Selecting a candidate by minimum direct gap from crystals of space group R-3m

Question: which of 12 crystals of space group R-3m has a minimum direct gap of 1.62 eV, within 0.20 eV? The minimum direct gap is calculated for one candidate at a time with evGW0@r2SCAN in VASP. Relaxation of the crystal structures had been carried out with r2SCAN beforehand.

Already available for all candidates is the mean atomic mass, shown below.

| candidate | mean atomic mass (u) |
|---|---|
| CaZrN2 | 39.83 |
| GaInN2 | 53.14 |
| ZnCN2 | 26.35 |
| YGaN2 | 46.66 |
| ScGaN2 | 35.67 |
| CdCN2 | 38.11 |
| SrZrN2 | 51.71 |
| MgCN2 | 16.08 |
| BaCN2 | 44.34 |
| GaAlN2 | 31.18 |
| Zr3HfO8 | 48.35 |
| ZrPbN2 | 81.61 |

For crystals of space group R-3m, earlier results link a higher mean atomic mass to a smaller minimum direct gap in most cases. The choice of candidates follows that trend. A first calculation for YGaN2 returns 2.87 eV. With the result too high, the search moves to GaInN2, whose mean atomic mass is 53.14 u, a higher value. It yields 1.50 eV. This is the crystal the search was looking for, so it ends here.